The question was which of 12 crystals that contain phosphorus has a band gap of 3.232 eV, within 0.100 eV. The band gap had to be calculated with HSE03 in VASP for one candidate at a time. Before these calculations, the structures were relaxed with r2SCAN. The table below lists the mean atomic mass of each candidate, which was known beforehand:

| candidate | structure | mean atomic mass (u) |
|---|---|---|
| BP | zinc blende | 20.9 |
| YPO4 | I4_1/amd | 30.6 |
| Ga3InP4 | P3m1 | 56.0 |
| AlInAsP | R3m | 61.9 |
| Al6As5P | P3m1 | 47.3 |
| Al2AsP | P-4m2 | 40.0 |
| GaInSbP3 | P3m1 | 66.5 |
| Al6As4PN | Pm | 42.2 |
| LiVPO5 | Aem2 | 21.1 |
| Al3Ga2AsP4 | Imm2 | 41.9 |
| Cd2P3I | C2/c | 74.1 |
| In6As4PN | Pm | 86.1 |

Earlier results for crystals that contain phosphorus show that those with a higher mean atomic mass mostly have a smaller band gap. I used this to guide the choice of candidates.

The search began with Al2AsP, which gave 1.762 eV. As the value was too low, I moved to LiVPO5, whose mean atomic mass of 21.1 u is lower. It gave 3.213 eV. That result identifies the crystal I was looking for, and no further candidates were examined.